**Finding the strain along [001] under uniaxial stress that gives Lu2S3 (Pnma) a chosen density**

PET-OMat-S calculations in UPET are used to find the strain along [001] under uniaxial stress at which the density of Lu2S3 (Pnma) equals 7.346 g/cm³ to within 0.006 g/cm³. Runs are available at -2, -1, 0, +1 and +2 % and at no other settings.

A first calculation at 0 % returns 7.281 g/cm³. The value obtained so far is too low. Since stretching a crystal usually lowers its density, the next run uses −2 %, which gives 7.344 g/cm³. That is within the tolerance, and the search stops here, after two runs in total.